Of 11 crystals that contain lithium, one is sought whose formation energy comes to -2.3807 eV/atom, within 0.0900 eV/atom. Each candidate is calculated in turn with revTPSS in VASP 6.6.1. The table gives the mean nearest-neighbour distance of the candidates, known from earlier calculations.

```
candidate,mean nearest-neighbour distance (Å)
LiBiO3 (R-3),2.1074
LiNbO3 (R-3),1.9535
LiPb (WC type),3.0397
Li2NbVO6 (Fm-3m),2.0514
LiSb2 (Pa-3),2.6980
LiSbSe2 (Pmmn),2.7576
LiScTeS (Pmm2),2.5188
Li2NbBiO6 (Fm-3m),2.1728
Li2TaVO6 (R-3),1.9167
Li2ZrTeO6 (R3),1.9606
LiTaO3 (R-3),1.9614
```

The search is guided by a trend seen in earlier results for crystals that contain lithium: where the mean nearest-neighbour distance is larger, the formation energy is mostly higher as well. First comes LiSb2. Its formation energy is 0.0509 eV/atom. The value is too high. With a smaller mean nearest-neighbour distance of 1.9535 Å, LiNbO3 is next and gives -2.3990 eV/atom. Its result meets the target of -2.3807 eV/atom within the tolerance, and the search among the crystals ends.